## Steering the lattice parameter c of GeS2 (P4_2/nmc) with the share of Ge replaced by Si

The goal is to find the share of Ge replaced by Si at which the lattice parameter c of GeS2 (P4_2/nmc) comes to 10.949 Å, give or take 0.007 Å. The tool for this is rVV10, run in the unnamed code. The calculations could be run only at 0, 25, 50, 75 and 100 %.

At 50 %, the first calculation yields 10.990 Å. That is too high. A single run does not show which way to go, so a second run follows at 0 %. It gives 10.891 Å. By a linear estimate, the target lies near 29 %. The next run uses the closest setting, 25 %. It returns 10.948 Å. This result is close enough to the target of 10.949 Å. The search is over after three runs.